The aim is a Fermi velocity of 5.40 ×10⁵ m/s for AuPt (P4/mmm), within 0.01 ×10⁵ m/s, by changing the biaxial strain in the (110) plane. Each setting was calculated with r2SCAN+rVV10, using VASP 6.6.1. One thing to be aware of is that the setting cannot be varied freely. Runs are possible at -1, -0.5, 0, +0.5 and +1 % and at no other values.

At 0 %, the starting point, the result is 5.34 ×10⁵ m/s. Since the result falls short and one run says nothing about the direction, the next step is simply a test at -1 %. That gives 5.26 ×10⁵ m/s.

The direction was wrong, so the next setting lies on the other side: +0.5 %, with the result 5.40 ×10⁵ m/s. That is within the tolerance, so the search stops here.